### Which of the crystals of two elements has the density we want?

Which of 12 crystals of two elements has a density of 2.37 g/cm³, within 0.20 g/cm³? I calculate the density with MACE-MPA-0+D3(BJ) in MACE 0.3.16, one candidate at a time. The mean atomic mass of each candidate is already known and listed below.

```
candidate	mean atomic mass (u)
SiO2 (C222_1)	20.0
LiBr (rock salt)	43.4
CsBr (zinc blende)	106.4
IrAs2 (P2_1/c)	114.0
CdTe2 (Pa-3)	122.5
SnS2 (P4_2/nmc)	60.9
MgO (P6_3mc)	20.2
BeS (wurtzite)	20.5
SeO3 (Pnma)	31.7
SnS2 (Pbcn)	60.9
Si3N4 (P31c)	20.0
SnO2 (P4_2/mnm)	50.2
```

To pick candidates, I rely on what earlier results show for crystals of two elements: those with a higher mean atomic mass mostly have a higher density. My first calculation is for SnS2 (P4_2/nmc), which gives 4.03 g/cm³. This is too high, so I take a crystal with a lower mean atomic mass next: SeO3, whose mean atomic mass is 31.7 u. It gives 5.06 g/cm³. The result for SeO3 moved away from the target, against the rule of thumb, so mean atomic mass is not all that counts. I continue the search. I need a lower value, so I go to a crystal with a lower mean atomic mass. For SiO2, with 20.0 u, I get 2.25 g/cm³. This is the crystal I was after, which ends the search.